## Setting the basal-plane Drude plasma energy of WC (WC type) by pressure

The aim here is to find the pressure at which WC (WC type) has a basal-plane Drude plasma energy of 3.470 eV, give or take 0.007 eV. Each run uses PBEsol in VASP. For this, the options are 0, 4, 8 and 12 GPa, with nothing outside that list.

First up is 0 GPa, giving 3.368 eV. Run one used an extreme setting, and its value was too low. That leaves settings on one side only, and 8 GPa comes next, giving 3.447 eV.

The last two runs, joined by a straight line, suggest about 10.3 GPa. At 12 GPa, the nearest setting on offer, the result is 3.483 eV. Between 8 GPa and 12 GPa, two adjacent settings, the result passes 3.470 eV, yet neither one lands within tolerance. The nearest is 12 GPa, giving 3.483 eV. A linear estimate places the crossing near 10.6 GPa.

All of the runs above appear in the following table, in order of execution.

| pressure (GPa) | basal-plane Drude plasma energy (eV) |
|---|---|
| 0 | 3.368 |
| 8 | 3.447 |
| 12 | 3.483 |